### Search over biaxial strain in the (111) plane for a target mean nearest-neighbour distance of V3Si (Pm-3n)

Using AM05 in VASP, I searched for the biaxial strain in the (111) plane at which V3Si (Pm-3n) has a mean nearest-neighbour distance of 2.3862 Å, within 0.0010 Å. Only the settings -3, -2, -1 and 0 % are open to calculation here.

The first run, at −3 %, gives 2.3670 Å. So far the value is too low. Since stretching a crystal usually moves its atoms apart, I moved to −2 %, which gives 2.3773 Å. A straight line through the two latest runs points to about −1.1 %. The nearest available setting is −1 %, where I obtained 2.3864 Å. I accepted this value, since it lies within the tolerance, and made no further runs.

All runs are collected in the following table in the order in which they were carried out.

\begin{tabular}{lr}
\hline
strain (\%) & mean nearest-neighbour distance (Å) \\
\hline
-3 & 2.3670 \\
-2 & 2.3773 \\
-1 & 2.3864 \\
\hline
\end{tabular}